The aim is to find the strain along [100] under uniaxial stress at which the band gap of SiGe2SnO8 (Cmmm) reaches 2.497 eV, within 0.005 eV. This is determined from SCAN calculations in VASP 6.6.1. All structures had previously been relaxed with PBEsol. Results can be obtained for -1.5, -1, -0.5 and 0 %, and for no setting in between or beyond.

A first run at 0 % yields 2.390 eV. Starting from an extreme setting gave a value that is too low. That leaves settings on one side only, and the next run, with -1 %, gives 2.459 eV. A straight line through the last two runs reaches the target at about -1.55 %. The nearest available setting is -1.5 %, which gives 2.494 eV. The result lies close enough to the target of 2.497 eV, so no further run is needed.